The target was a density of 3.819 g/cm³, within 0.100 g/cm³, among 12 crystals of space group R3m. Calculations used PBEsol+D3 in GPAW, one candidate at a time. Known values of the mean atomic mass for the candidates were as follows.

<table>
<tr><th>candidate</th><th>mean atomic mass (u)</th></tr>
<tr><td>Ga2TeSe</td><td>87</td></tr>
<tr><td>AlGaAsP</td><td>51</td></tr>
<tr><td>Ga2AsP</td><td>61</td></tr>
<tr><td>GaInS2</td><td>62</td></tr>
<tr><td>GaBP2</td><td>36</td></tr>
<tr><td>BiSbTeSe2</td><td>123</td></tr>
<tr><td>GaTlTeSe</td><td>120</td></tr>
<tr><td>BiSbTe2Se</td><td>133</td></tr>
<tr><td>In2SeS</td><td>85</td></tr>
<tr><td>AlBAsN</td><td>32</td></tr>
<tr><td>BiAsTeSe2</td><td>114</td></tr>
<tr><td>Mg2AsI</td><td>63</td></tr>
</table>

For crystals of space group R3m, earlier results indicated that the density was mostly higher when the mean atomic mass was higher. Candidates were picked on that basis. The first calculation, for BiSbTe2Se, returned 7.463 g/cm³. The result lay above the target. The next candidate, AlGaAsP, had a lower mean atomic mass (51 u) and gave 3.926 g/cm³. Above target, so the search moved to a lower mean atomic mass: GaBP2 (36 u) gave 3.767 g/cm³. With this result inside the tolerance, the crystal was identified and no further candidates were examined. The search used three runs.